Which of the crystals of space group P-6m2 that contain molybdenum has the wanted maximum zone-centre phonon frequency without LO shift

Out of 9 crystals of space group P-6m2 that contain molybdenum, we want one whose maximum zone-centre phonon frequency without LO shift comes to 257.18 cm⁻¹, with a tolerance of 20.00 cm⁻¹. The maximum zone-centre phonon frequency without LO shift is computed with PET-OMat-S in UPET, one candidate after another. From earlier calculations we already know the mean nearest-neighbour distance of every candidate. The values are collected here:

| candidate | mean nearest-neighbour distance (Å) |
|---|---|
| Nb5MoN6 | 2.21 |
| TaMoB4 | 1.95 |
| Ta5MoN6 | 2.23 |
| TiMoN2 | 2.15 |
| NiRu2Mo | 2.62 |
| W4MoN5 | 2.19 |
| Co9Mo | 2.47 |
| NbRu4MoC6 | 2.16 |
| V5MoN6 | 2.08 |

Among crystals of space group P-6m2 that contain molybdenum, a larger mean nearest-neighbour distance mostly goes with a lower maximum zone-centre phonon frequency without LO shift, according to earlier results. That helps us decide which candidate to try. First we calculate TaMoB4 and get 896.14 cm⁻¹. We are above the target. The next crystal, NiRu2Mo, has a larger mean nearest-neighbour distance (2.62 Å) and gives 232.23 cm⁻¹. Since the result is too low, the next candidate should have a smaller mean nearest-neighbour distance. We take Co9Mo (2.47 Å) and get 269.21 cm⁻¹. Its value is close enough to 257.18 cm⁻¹, which makes it the crystal we wanted. The search took three runs.